Finding a target band gap among crystals that contain magnesium

We search among 12 crystals that contain magnesium for one with a band gap of 1.3 eV. A difference of 0.2 eV is allowed. Each candidate is calculated in turn with WC in GPAW. The crystal structures were relaxed beforehand with PBEsol. For each candidate we already know the mean atomic mass:

| candidate | mean atomic mass (u) |
|---|---|
| MgCdSn2P4 (I-4) | 62.25 |
| MgZnO2 (R3m) | 30.42 |
| NaMgF3 (cubic perovskite) | 20.86 |
| Mg4SiGeO8 (F-43m) | 23.28 |
| Mg2ZnCd3O6 (Cm) | 45.60 |
| MgHf2O5 (Cmcm) | 57.66 |
| Mg4ZnCdO6 (Cm) | 30.92 |
| LaMg2SbO6 (R-3) | 40.53 |
| MgGeO3 (C2/m) | 28.99 |
| MgMnTe2 (P-3m1) | 83.61 |
| MgZn2Se2S (I-4m2) | 57.51 |
| Mg3Cd3SeS5 (P3m1) | 54.12 |

We choose the next candidate with a rule from earlier results. For crystals that contain magnesium, the band gap is mostly smaller when the mean atomic mass is higher.

We begin with NaMgF3 and obtain 6.1 eV. This lies above the target. So we move to a higher mean atomic mass. MgCdSn2P4 has 62.25 u and gives 0.8 eV. The straight line through the last two results reaches the target at a mean atomic mass of about 58.35 u, and MgHf2O5 (57.66 u) is closest among those left. It gives 4.9 eV. The search ends here without a match. From the results so far and the rule behind the search, the wanted crystal should have a mean atomic mass between 57.66 u and 62.25 u. No untried candidate falls in that range. The closest result was that of MgCdSn2P4, at 0.8 eV.